We look for a crystal among 11 crystals of four elements whose band gap is 1.729 eV, to within 0.100 eV. Each candidate is calculated in turn, using vdW-DF-C09 in SIESTA. For each candidate, the mean nearest-neighbour distance is already available from earlier calculations. These values are collected in the following table.

| candidate | mean nearest-neighbour distance (Å) |
|---|---|
| Al3NiPtRh (P3m1) | 2.542 |
| CdMoSiO6 (P312) | 1.872 |
| Ba2SrHf3O9 (Cmmm) | 2.239 |
| GaIn3As2P2 (R3m) | 2.536 |
| LaCoNiGe2 (P4/mmm) | 2.531 |
| MgAlGaO4 (R3m) | 1.938 |
| GeBiSbTe4 (I-4m2) | 3.023 |
| ScAlBi2O6 (R3) | 2.048 |
| HfTiWN3 (Imm2) | 2.143 |
| MgAl2SiO6 (P-6m2) | 1.806 |
| Ge2As2Te4S (R3m) | 2.800 |

Earlier results for crystals of four elements show that those with a larger mean nearest-neighbour distance mostly have a smaller band gap. This trend guides the choice of candidates.

First, Ge2As2Te4S is calculated. The result is 0.308 eV.

The target is higher than this result. A candidate with a smaller mean nearest-neighbour distance is therefore chosen. LaCoNiGe2, at 2.531 Å, gives 0.000 eV.

Against the trend, LaCoNiGe2 gives a result further from the target. The search goes on, with mean nearest-neighbour distance as a guide but not a rule. As the last result was too low, the search moved to a smaller mean nearest-neighbour distance and took MgAlGaO4 (1.938 Å), giving 2.813 eV.

A straight line through the last two results puts the target at a mean nearest-neighbour distance of about 2.167 Å. Of the crystals left, HfTiWN3 comes nearest with 2.143 Å, and it gives 0.000 eV.

From a linear estimate through the last two points, the target lies at a mean nearest-neighbour distance of about 2.017 Å. ScAlBi2O6, at 2.048 Å, comes closest and returns 1.707 eV.

This matches the target of 1.729 eV within the tolerance. It is the crystal that was sought.